Runs with WC in SIESTA determine at which pressure the lattice parameter c of Zn4TeSe2S (Pmm2) comes to 5.57 Å, within 0.01 Å. Results can be obtained for 0, 1, 2 and 4 GPa, but not for intermediate or other settings.

We start at 0 GPa and obtain 5.68 Å. The value so far is too high. Since pressure usually shortens the lattice parameters, the next setting is 1 GPa, which gives 5.65 Å. By linear estimate from the last two runs, the target lies at about 3.7 GPa. The run at 4 GPa, the nearest setting available, gives 5.57 Å. This lies within the tolerance, and the search is complete.